Searching crystals of two elements for a wanted density of states near the Fermi level

Out of 10 crystals of two elements, which one has a density of states near the Fermi level of 0.25 states/eV per atom (within 0.05 states/eV per atom)? To find out, we calculated the density of states near the Fermi level for the candidates one after the other, using SCAN in VASP.

Earlier calculations give us the mean nearest-neighbour distance of each candidate, listed in the following table.

```json
[
  {"candidate": "Ga3Ni2", "structure": "P-3m1", "mean nearest-neighbour distance (Å)": 2.4069},
  {"candidate": "Nb3In", "structure": "Pm-3n", "mean nearest-neighbour distance (Å)": 2.7229},
  {"candidate": "ReW", "structure": "CsCl type", "mean nearest-neighbour distance (Å)": 2.6941},
  {"candidate": "NiPt", "structure": "P4/mmm", "mean nearest-neighbour distance (Å)": 2.6010},
  {"candidate": "AlAs", "structure": "rock salt", "mean nearest-neighbour distance (Å)": 2.6256},
  {"candidate": "TaN", "structure": "P-62m", "mean nearest-neighbour distance (Å)": 2.0749},
  {"candidate": "AlCu", "structure": "CsCl type", "mean nearest-neighbour distance (Å)": 2.5421},
  {"candidate": "ZrV2", "structure": "cubic Laves", "mean nearest-neighbour distance (Å)": 2.7335},
  {"candidate": "TiTa", "structure": "P4/mmm", "mean nearest-neighbour distance (Å)": 2.7521},
  {"candidate": "RuO2", "structure": "rutile", "mean nearest-neighbour distance (Å)": 1.9306}
]
```

Our choice was guided by earlier results for crystals of two elements, where those with a larger mean nearest-neighbour distance mostly also have a higher density of states near the Fermi level.

The first candidate is Nb3In, and its density of states near the Fermi level comes out as 1.44 states/eV per atom. This is too high, so next we tried a crystal with a smaller mean nearest-neighbour distance: TaN, whose mean nearest-neighbour distance is 2.0749 Å. It gives 0.09 states/eV per atom. This is lower than we want, so we went to Ga3Ni2, whose mean nearest-neighbour distance of 2.4069 Å is larger. We get 0.24 states/eV per atom. This matches 0.25 states/eV per atom within the tolerance, so the search is over.